The target is a mean nearest-neighbour distance of 3.40 Å for CsAu (CsCl type), with a tolerance of 0.01 Å. The setting varied is pressure, and each point is calculated with PBEsol in Quantum ESPRESSO 7.5. Only 0, 2, 4 and 8 GPa can be used as settings for the runs.

A first calculation at 0 GPa returns 3.59 Å. The value so far is too high. Since pressure usually brings the atoms closer together, the next run uses 4 GPa, which gives 3.40 Å. The run at 4 GPa gives 3.40 Å, which is close enough to 3.40 Å. In total, two runs were needed.